### Which of the crystals that contain sulfur has the wanted minimum direct gap

There are 14 crystals that contain sulfur to choose from. We want one whose minimum direct gap is 1.298 eV, to within 0.090 eV. The minimum direct gap is calculated for each candidate in turn, with VASP 6.6.1 at the PBEsol level. The table below shows the formation energy for each candidate. These values come from earlier calculations.

| candidate | formation energy (eV/atom) |
|---|---|
| MgS (rock salt) | −1.4916 |
| La4SeSO4 (P2/m) | −3.2079 |
| ZnHgS2 (Cm) | −0.4642 |
| Cu3AsS3 (R3c) | −0.1781 |
| Ba3Nb4Pb3S16 (C2/m) | −1.0315 |
| MgAl2S4 (spinel) | −1.2319 |
| Cd5TeSe2S2 (Imm2) | −0.5328 |
| SrGeS3 (R3m) | −0.6275 |
| Cd4SiS6 (Cc) | −0.6463 |
| Cd2Pb3Te2S3 (R3m) | −0.4242 |
| CdS (wurtzite) | −0.6211 |
| In2Se2S (Imm2) | −0.4915 |
| ZrSnS4 (I-4) | −0.7266 |
| Cd2PbS3 (P-3m1) | −0.5399 |

Earlier results for crystals that contain sulfur show a trend. Those with a higher formation energy mostly have a smaller minimum direct gap. We use this to guide the choice.

1. For Ba3Nb4Pb3S16, the first candidate, we get 1.559 eV.
2. The result is above the target. The next candidate should have a higher formation energy. We take ZrSnS4, whose formation energy is −0.7266 eV/atom, and get 1.509 eV.
3. Above target. The next choice is Cd2PbS3, with a higher formation energy of −0.5399 eV/atom. Its result is 1.247 eV.

This crystal matches the target within the tolerance. The search is done.